Goal: an ionisation energy of 5.602 eV (within 0.010 eV) for ZrHfSe4 (single layer), reached by changing the biaxial strain in its plane. Calculations were done with PBEsol in Quantum ESPRESSO 7.5. Runs were only possible at 0, +0.8, +1.6 and +2.4 %.

A first run was made at 0 % and gave 5.518 eV.
After the first run at the end of the range gave too low a value, the only settings left were on one side of it. We ran +0.8 % next. The result was 5.598 eV.
With that, the target was met and the search was closed.